Tuning the mean nearest-neighbour distance of YZn (CsCl type) by pressure

The aim is to find the pressure that gives YZn (CsCl type) a mean nearest-neighbour distance of 3.01 Å, to within 0.01 Å. Runs with PBE in VASP settle the question. Runs are available only at the following settings: 0, 2, 4 and 6 GPa.

A first run at 0 GPa yields 3.10 Å. The value so far is too high. Since pressure usually brings the atoms closer together, the next setting to try is 4 GPa, and it gives 3.04 Å. Drawing a straight line through the last two results puts the target near 6.0 GPa. The closest setting on offer is 6 GPa, and it gives 3.01 Å. This result is close enough to the target of 3.01 Å, and the search stops after three runs.